At what pressure does Mg2Si (antifluorite) reach a mean nearest-neighbour distance of 2.7057 Å, within 0.0040 Å? To find out, I run calculations with SCAN in GPAW 26.7.0. The setup allows runs at 0, 1.5, 3 and 4.5 GPa, with no settings in between or beyond these.

The first run, at 0 GPa, gives 2.7402 Å. So far the result is too high. It is known that pressure usually brings the atoms closer together. That points to 3 GPa as the next setting, and it gives 2.6978 Å.

The target lies between the results at 0 GPa and 3 GPa, so the next run is at 1.5 GPa, between them. It gives 2.7180 Å. Between 1.5 GPa and 3 GPa the result passes the target of 2.7057 Å, but neither of these two neighbouring settings lands within the tolerance. The nearest result is 2.6978 Å, from 3 GPa. A straight-line estimate puts the target at about 2.4 GPa.